This section searches 12 phosphorus-doped crystals for one with a substitution energy of 4.6 eV to within 0.2 eV, calculating the substitution energy of each candidate in turn with r2SCAN in VASP 6.6.1.

For each candidate, the change in volume per atom from earlier calculations is as follows.

```json
[
  {"candidate": "GaAs", "crystal structure": "wurtzite", "defect": "P-doped, cell of 36 atoms", "change in volume (%)": -1.0},
  {"candidate": "Si4GeSn", "crystal structure": "Cm", "defect": "P-doped, cell of 36 atoms", "change in volume (%)": -0.2},
  {"candidate": "ZnCdO2", "crystal structure": "P3m1", "defect": "P-doped, cell of 32 atoms", "change in volume (%)": 3.3},
  {"candidate": "SrPd3O4", "crystal structure": "Pm-3n", "defect": "P-doped, cell of 32 atoms", "change in volume (%)": 3.4},
  {"candidate": "SiSn5C6", "crystal structure": "P31m", "defect": "P-doped, cell of 36 atoms", "change in volume (%)": 3.4},
  {"candidate": "Si4Ge", "crystal structure": "Cm", "defect": "P-doped, cell of 30 atoms", "change in volume (%)": -0.8},
  {"candidate": "Al6C3N2", "crystal structure": "R-3m", "defect": "P-doped, cell of 44 atoms", "change in volume (%)": 2.7},
  {"candidate": "Nb2SnC", "crystal structure": "P6_3/mmc", "defect": "P-doped, cell of 32 atoms", "change in volume (%)": 2.5},
  {"candidate": "Nb3AlCN3", "crystal structure": "Pmm2", "defect": "P-doped, cell of 32 atoms", "change in volume (%)": 3.6},
  {"candidate": "Sn2Pb2SeS3", "crystal structure": "R3m", "defect": "P-doped, cell of 32 atoms", "change in volume (%)": -1.8},
  {"candidate": "Al4SbAs3", "crystal structure": "P-43m", "defect": "P-doped, cell of 32 atoms", "change in volume (%)": -2.4},
  {"candidate": "ZrTi2CN2", "crystal structure": "I4mm", "defect": "P-doped, cell of 30 atoms", "change in volume (%)": 4.2}
]
```

Among phosphorus-doped crystals, a larger change in volume per atom mostly goes with a higher substitution energy, according to earlier results. The choice of the next candidate follows this trend.

The first candidate is P-doped Sn2Pb2SeS3. Its substitution energy comes out as 1.2 eV. Too low. Moving to a larger change in volume per atom, P-doped Al6C3N2 (2.7 %) is calculated next and gives 1.6 eV. This is too low, so a crystal with a larger change in volume per atom is next: P-doped ZrTi2CN2, with a change in volume per atom of 4.2 %. It gives 4.5 eV. This meets the target within the tolerance, and the search among the crystals ends here.